# Dependence of the lattice parameter a of ThB12 (Fm-3m) on pressure

The question is which pressure brings the lattice parameter a of ThB12 (Fm-3m) to 7.461 Å, within 0.005 Å. It is answered by PBEsol calculations carried out with the unnamed code. Runs are available at 0, 2.5, 5 and 10 GPa and at no intermediate or further settings.

The first calculation is done at 5 GPa and gives 7.509 Å.

It is known that pressure usually shortens the lattice parameters. With the current value too high, this points to 10 GPa as the next setting. The run gave 7.462 Å. This is within the tolerance, so the search ends after two runs.